# A search over pressure for a chosen elastic constant C12 of InAs (zinc blende)

For InAs (zinc blende), the question was at which pressure its elastic constant C12 would equal 65.21 GPa, to within 1.00 GPa. Runs with PBEsol in Quantum ESPRESSO were made to answer it. Runs could be performed only at 0, 1.5, 3 and 4.5 GPa.

The first run, at 0 GPa, gave 44.65 GPa. At the outermost setting the value was too low. This left the settings on one side only, and of these 1.5 GPa was taken next. It gave 51.95 GPa. A straight line through the last two runs reached the target at about 4.2 GPa. The nearest available setting was 4.5 GPa, which gave 65.89 GPa. The result lay within the tolerance of the target, so the search for 65.21 GPa was complete after three runs.